Among 11 crystals of the CsCl type, one with an elastic constant C12 of 57.5 GPa is sought, within 8.0 GPa. The elastic constant C12 comes from r2SCAN runs in VASP, one candidate after the other.

Known values of the mean nearest-neighbour distance, from earlier calculations:

| candidate | mean nearest-neighbour distance (Å) |
|---|---|
| TiAu | 2.8221 |
| HfPt | 2.8666 |
| BaHg | 3.5996 |
| TiPt | 2.7407 |
| SrHg | 3.4369 |
| CaHg | 3.2581 |
| ScNi | 2.7294 |
| RbAu | 3.5499 |
| VRu | 2.5889 |
| YCu | 3.0038 |
| VCr | 2.5064 |

Among crystals of the CsCl type, a larger mean nearest-neighbour distance has mostly gone with a lower elastic constant C12 in earlier results. The choice follows this trend.

1. Starting with BaHg gives 18.6 GPa.
2. Too low. Next comes SrHg, with a smaller mean nearest-neighbour distance of 3.4369 Å. Result: 22.9 GPa.
3. That is too low, so the next candidate has a smaller mean nearest-neighbour distance: CaHg, at 3.2581 Å. It gives 31.4 GPa.
4. A linear estimate from the last two results gives a mean nearest-neighbour distance of about 2.7091 Å. The closest remaining candidate is ScNi, with 2.7294 Å. It gives 85.9 GPa.
5. By a straight line through the two latest results, the target lies near a mean nearest-neighbour distance of 3.0049 Å. YCu, at 3.0038 Å, is nearest and gives 52.0 GPa.

The result lies within the tolerance, so this is the crystal being sought.